How the biaxial strain in the (001) plane changes the mean nearest-neighbour distance of Al2Ga2SiO8 (Cm)

In this example we search for a value of the biaxial strain in the (001) plane. At that value, the mean nearest-neighbour distance of Al2Ga2SiO8 (Cm) should be 1.7989 Å, give or take 0.0005 Å. We use r2SCAN in VASP 6.6.1 for every run. Keep in mind that only a few settings are available. They are -0.75, 0, +0.75 and +1.5 %.

The first run is at +0.75 %. It gives 1.7959 Å. The current value is too low. Here the physics helps, since stretching a crystal usually moves its atoms apart. The next setting is therefore +1.5 %. It gives 1.7992 Å. That is what we wanted. The target of 1.7989 Å is reached within the tolerance, and the search ends after two runs. If we interpolate between the runs, we can go one step further. Exactly 1.7989 Å would be reached near +1.432 %.